# Searching among crystals that contain arsenic for a given elastic constant C33

The task is to find which of 12 crystals that contain arsenic has an elastic constant C33 of 145.52 GPa, within 6.00 GPa. The elastic constant C33 is calculated for one candidate at a time, with MACE-MPA-0 in MACE 0.3.16.

The following table gives the mean nearest-neighbour distance of every candidate, as found in earlier calculations.

| candidate | mean nearest-neighbour distance (Å) |
|---|---|
| Al3InSbAs3 (R3m) | 2.5395 |
| Al3Ga2As3P2 (R3m) | 2.4257 |
| AlGa4In3As8 (R3m) | 2.5187 |
| LaAsO4 (I4_1/amd) | 1.8503 |
| AlGa5Sb3As3 (P3m1) | 2.5444 |
| Ti2AsC (R-3m) | 2.2801 |
| Mg6Sb3As (R-3m) | 2.7598 |
| Na6BiAs (P4/mmm) | 3.1776 |
| AlAs (NiAs type) | 2.6473 |
| Al4BiSbAs2 (R3m) | 2.5411 |
| Al5Sb4As (I-4) | 2.5880 |
| AlIn2As3 (P3m1) | 2.5690 |

Among crystals that contain arsenic, a larger mean nearest-neighbour distance has mostly gone together with a lower elastic constant C33 in earlier results. This trend, which we apply only within crystals that contain arsenic, guides our choice.

Al3InSbAs3 is calculated first, and its elastic constant C33 is 112.95 GPa.

Since the result is below the target, we turn to a crystal with a smaller mean nearest-neighbour distance, namely Al3Ga2As3P2 (2.4257 Å). It gives 151.04 GPa.

The search is thus finished after two runs, since this crystal is the one we set out to find.